Which of the crystals that contain mercury has the wanted band gap

This search goes through 15 crystals that contain mercury to find one with a band gap of 0.39 eV, within 0.06 eV. Candidates are calculated one by one with MS2, using GPAW 26.7.0. The structures used here are not relaxed with the same method. They were relaxed earlier with PBEsol. The following table shows each candidate with its known mean atomic mass.

```json
[
  {"candidate": "Li2HgGeO4", "structure": "C222_1", "mean atomic mass (u)": 43.9},
  {"candidate": "NaLiHgTe2", "structure": "P-4m2", "mean atomic mass (u)": 97.1},
  {"candidate": "HgTe", "structure": "P3_221", "mean atomic mass (u)": 164.1},
  {"candidate": "ZnCdHgTe3", "structure": "P3m1", "mean atomic mass (u)": 126.9},
  {"candidate": "CdHgTeSe", "structure": "R3m", "mean atomic mass (u)": 129.9},
  {"candidate": "Hg2SeS", "structure": "Cm", "mean atomic mass (u)": 128.1},
  {"candidate": "MgZnHg2Se4", "structure": "Pmm2", "mean atomic mass (u)": 100.8},
  {"candidate": "MgZnHgSe3", "structure": "Cm", "mean atomic mass (u)": 87.9},
  {"candidate": "CaHgAsI", "structure": "Pmm2", "mean atomic mass (u)": 110.6},
  {"candidate": "MgHg2", "structure": "I4/mmm", "mean atomic mass (u)": 141.8},
  {"candidate": "Hg2SeS", "structure": "P-4m2", "mean atomic mass (u)": 128.1},
  {"candidate": "Hg3Te2S", "structure": "P3m1", "mean atomic mass (u)": 148.2},
  {"candidate": "Zn2CdHgTe4", "structure": "P3m1", "mean atomic mass (u)": 119.3},
  {"candidate": "NaCuHgTe2", "structure": "P-4m2", "mean atomic mass (u)": 108.5},
  {"candidate": "ZnHgS2", "structure": "P-4m2", "mean atomic mass (u)": 82.5}
]
```

Earlier results for crystals that contain mercury show that those with a higher mean atomic mass mostly have a smaller band gap. This rule guides the choice of the next candidate. Candidate 1 is NaLiHgTe2, with a calculated band gap of 0.71 eV. Too high. Following the rule of thumb, we pick CaHgAsI, with a higher mean atomic mass of 110.6 u. The result is 1.48 eV. For CaHgAsI, the value went the wrong way, contrary to the rule of thumb. This shows that the mean atomic mass is not the only factor. We continue. To lower the result, we choose a higher mean atomic mass. The candidate HgTe (164.1 u) gives 0.40 eV. The result lies within the tolerance around the target, which makes this crystal the answer to the search.